## Searching films that contain oxygen for a target work function

This search goes through 13 films that contain oxygen until one reaches a work function of 2.32 eV within 0.09 eV. Calculations use PBEsol in the unnamed code, one candidate at a time. Earlier calculations give the following values of mean nearest-neighbour distance for the candidates.

| candidate | crystal structure | film | mean nearest-neighbour distance (Å) |
|---|---|---|---|
| EuO(110) | – | 9 Å, Eu at the surface | 2.3793 |
| InCuO2(11-20) | P3m1 | 5.1 Å | 1.9853 |
| SrYCoO4(100) | I4mm | 5.5 Å | 2.0210 |
| Fe2O3(0001) | R-3c | 6.6 Å | 1.8318 |
| Sr3Fe2O5(010) | Immm | 5.7 Å | 2.0669 |
| Ti4CO(110) | I4_1md | 7.4 Å | 2.0496 |
| Sr2CrO4(001) | I4/mmm | 18.8 Å | 2.0814 |
| TlNi2SO(101) | – | 7 Å, O at the surface | 2.1224 |
| ZrO(10-10) | P-62m | 16.7 Å | 2.1702 |
| TiNbO4(100) | I-4m2 | 7.8 Å | 1.8764 |
| MoO2(311) | fluorite | 8.9 Å | 1.9882 |
| HfVO4(100) | P2_1 | 9.6 Å | 1.9303 |
| TaMoO4(100) | Cmmm | 13.9 Å | 1.9641 |

Among films that contain oxygen, a larger mean nearest-neighbour distance has mostly gone with a smaller work function in earlier results. The search uses this to pick candidates.

The first candidate is TlNi2SO(101), with a work function of 4.66 eV.

Since the value is too high, we choose EuO(110), whose mean nearest-neighbour distance is larger at 2.3793 Å. The result is 2.37 eV.

This crystal meets the target of 2.32 eV within tolerance, so the search stops.